Crystals of space group Pmm2: search by Fermi velocity

Target: a Fermi velocity of 5.2 ×10⁵ m/s ± 0.2 ×10⁵ m/s, among 8 crystals of space group Pmm2. Each Fermi velocity is calculated individually with optB88-vdW in VASP 6.6.1. The mean atomic mass of each candidate is already known:

| candidate | mean atomic mass (u) |
|---|---|
| LuYZrTa | 134.01 |
| VWC2 | 64.70 |
| NbMoN2 | 54.22 |
| NiPdSi2 | 55.32 |
| AlAsPN | 36.72 |
| AlBPN | 20.69 |
| NiIrSi2 | 76.77 |
| Si2SnC | 46.72 |

The choice of candidate follows a trend seen in earlier results for crystals of space group Pmm2: a higher mean atomic mass mostly comes with a lower Fermi velocity.

1. For AlAsPN, the first candidate, the calculated Fermi velocity is 5.7 ×10⁵ m/s.
2. That is too high, so a crystal with a higher mean atomic mass comes next: Si2SnC, with a mean atomic mass of 46.72 u. It gives 8.1 ×10⁵ m/s.
3. The result for Si2SnC moved away from the target, against the rule of thumb, so the mean atomic mass is not all that counts. Since the value is too high, we choose NiIrSi2, whose mean atomic mass is higher at 76.77 u. The result is 5.3 ×10⁵ m/s.

The search therefore ends here, with this crystal as the one sought.